## Finding the biaxial strain in the (0001) plane at which Si3Ge3N8 (P-6) reaches a target mean nearest-neighbour distance

Calculations with PBE in VASP are used to determine the biaxial strain in the (0001) plane at which the mean nearest-neighbour distance of Si3Ge3N8 (P-6) equals 1.7756 Å, within a tolerance of 0.0010 Å. Runs are available at -1.5, -0.75, 0, +0.75 and +1.5 % and at no other settings.

The run at +1.5 % serves as a starting point and gives 1.7882 Å. It is known that stretching a crystal usually moves its atoms apart. With the present value too high, the search therefore continues with +0.75 %, and the result is 1.7815 Å. From the last two runs, a linear estimate gives about +0.09 %. The next run is made at 0 %, the setting closest to it, with the result 1.7750 Å. With this value the target of 1.7756 Å is met within the tolerance, and the search is finished.